# Matching a target gap between filled and empty levels within point defects in crystals that contain chlorine

To find a gap between filled and empty levels of 0.287 eV within 0.060 eV among 13 point defects in crystals that contain chlorine, candidates are calculated one at a time with r2SCAN+D3(BJ) in VASP.

Previously calculated changes in volume per atom of the candidates are given in the table below.

| candidate | crystal structure | defect | change in volume (%) |
|---|---|---|---|
| ZrCl4 | P2/c | Se-doped, cell of 30 atoms | 1.099 |
| BiSCl | Pnma | 12.5% Sb | 4.433 |
| MgZnCl4 | P-4m2 | 3.12% Se | 0.620 |
| CuBiSCl2 | Cmcm | 16.7% Zr | -0.810 |
| BeCl2 | Ibam | 5% Se | 0.888 |
| AgBiSCl2 | Cmcm | Ge-doped, cell of 30 atoms | -1.825 |
| SbI3Cl8 | P-1 | 16.7% Se | 0.630 |
| NbCl3O | P-42_1m | 12.5% N | -0.045 |
| AlClO | Pmmn | N-doped, cell of 24 atoms | 0.943 |
| ZnCd2Cl6 | P-3m1 | 12.5% Ga | -0.367 |
| Bi2BrClO2 | P4mm | Hf-doped, cell of 24 atoms | -0.605 |
| Sn2AsPCl2 | Pm | 25% S | 0.458 |
| ZrNCl | R-3m | S-doped, cell of 24 atoms | -0.240 |

Earlier results for point defects in crystals that contain chlorine show that those with a larger change in volume per atom mostly have a larger gap between filled and empty levels, which guides the choice. NbCl3O with 12.5% N comes first and gives 0.699 eV. The value exceeds the target, so CuBiSCl2 with 16.7% Zr, with a smaller change in volume per atom of -0.810 %, comes next and gives 0.344 eV. This is within tolerance: CuBiSCl2 with 16.7% Zr gives 0.344 eV, found in two runs.